Finding the share of Y replaced by Lu that gives YN (rock salt) the wanted Debye temperature

We want the share of Y replaced by Lu at which YN (rock salt) has a Debye temperature of 563.87 K, within 6.00 K. The calculations for this are done with PBE in VASP 6.6.1. We can only run the calculations at the following settings: 0, 25, 50 and 100 %. Values in between are not available.

The calculation at 50 % comes first and gives 532.21 K. This value is below the target. With only one run, we cannot yet tell which direction helps, so we try 0 % next and get 612.33 K.

The linear estimate from the last two runs is about 30 %. The closest setting we can use is 25 %, which gives 566.19 K. That is close enough to the target of 563.87 K, so the search stops here after three runs.